Here is our question. At which biaxial strain in the (0001) plane does the volume per atom of Zr4C3N (R-3m) reach 12.370 Å³, within 0.020 Å³? We answer it with PBEsol calculations in Quantum ESPRESSO. Only the following settings can be chosen for a run: -2.25, -1.5, -0.75 and 0 %.

The first run is at 0 %. It gives 12.513 Å³. The current value is too high. Here the physics helps, since stretching a crystal usually gives it more volume. The next setting is therefore −0.75 %. It gives 12.377 Å³. The result is close enough to the target of 12.370 Å³. We can stop the search now.